Screening of crystals of space group P6_3/mcm for a target density

To identify which of 12 crystals of space group P6_3/mcm reaches a density of 1.9 g/cm³ within 0.2 g/cm³, the density is calculated candidate by candidate with PBE as implemented in the unnamed plane-wave code.

Known values of the mean atomic mass for the candidates are collected in the following table.

```
candidate  mean atomic mass (u)
Si3F                      25.81
Mg3Cd2Te3                 85.07
Mg3H                      18.48
Ge                        72.63
GaH3                      18.19
C                         12.01
TaP3                      68.47
Ti3H2                     29.12
TaW2Ge3                  127.75
TiTl2Te3                 139.90
CdSn2O3                   66.30
Al3N                      23.74
```

Earlier results indicate that, within crystals of space group P6_3/mcm, the density mostly rises with the mean atomic mass: those with a higher mean atomic mass have a higher density. The search was directed on this basis.

1. A value of 7.1 g/cm³ is found for the first candidate, TiTl2Te3.
2. This result is too high, so a crystal with a lower mean atomic mass is taken next: TaP3, with a mean atomic mass of 68.47 u. It gives 6.8 g/cm³.
3. The result lies above the target. Accordingly, C, whose mean atomic mass of 12.01 u is lower, is calculated next and gives 1.8 g/cm³.

The target of 1.9 g/cm³ is reached within the tolerance, and the search was completed after three runs with this crystal.